At which biaxial strain in the (001) plane does the volume per atom of GaB2As3 (Imm2) reach 17.02 Å³, within 0.02 Å³? PET-OMat-S calculations in UPET answer this. You can run the calculation at -0.5, 0, +0.5 and +1 %, but at no other setting.

The run at 0 % comes first and returns 16.79 Å³.

The current result is too low. Because stretching a crystal usually gives it more volume, the step goes to +1 %. It gives 17.02 Å³. That meets the target 17.02 Å³ within the tolerance. Search complete after two runs.